**The in-plane stress of HfCo2MoSi2 (Pmc2_1) as a function of biaxial strain in the (001) plane**

For HfCo2MoSi2 (Pmc2_1), we seek the biaxial strain in the (001) plane giving an in-plane stress of 5.5 GPa, with a tolerance of 0.6 GPa, from PBE calculations carried out in CP2K. Calculations are available only at -1.5, -0.75, +0.75 and +1.5 %.

A first run at -0.75 % returns -2.9 GPa. The value so far is too low. Since more stretching needs more tensile stress, the next run used +0.75 %, which gave 2.8 GPa.

From the last two runs, a linear estimate puts the target at about +1.46 %. The closest available setting is +1.5 %, which gives 5.3 GPa. This result lies within the tolerance, which ends the search after three runs.